Among 11 crystals that contain niobium, we searched for one with a minimum direct gap of 1.387 eV, within 0.090 eV, calculating the minimum direct gap with vdW-DF-cx in SIESTA for one candidate at a time. The crystal structures had been relaxed with PBEsol before these calculations.

Each candidate is listed below together with its known mean atomic mass.

| candidate | mean atomic mass (u) |
|---|---|
| NbAlO4 (C2/m) | 30.65 |
| LiNbO3 (R3c) | 29.57 |
| LiNbO3 (C2/m) | 29.57 |
| LiNbZnO4 (P4_122) | 32.75 |
| ScNbPb2O6 (P4/mmm) | 64.83 |
| Li2NbBiO6 (R-3) | 41.18 |
| Lu2NbVO8 (C2) | 51.81 |
| Nb2O5 (Pmmn) | 37.97 |
| NbNO (P2_1/c) | 40.97 |
| LiNbO3 (R-3) | 29.57 |
| MgTaNbO6 (P-42_1m) | 43.79 |

Among crystals that contain niobium, a higher mean atomic mass had mostly gone with a smaller minimum direct gap in earlier results, and this was used to select the next candidate. First, 2.378 eV was obtained for MgTaNbO6. The result exceeded the target, so a candidate with a higher mean atomic mass was calculated next. For Lu2NbVO8, with 51.81 u, the result was 2.649 eV. The value for Lu2NbVO8 did not follow the rule of thumb and lay further from the target. The mean atomic mass alone thus did not decide the outcome, and the search proceeded. As the result was too high, ScNbPb2O6 followed, with a higher mean atomic mass of 64.83 u. It gave 1.351 eV. This crystal was therefore identified as the one sought, and the search ended after three runs.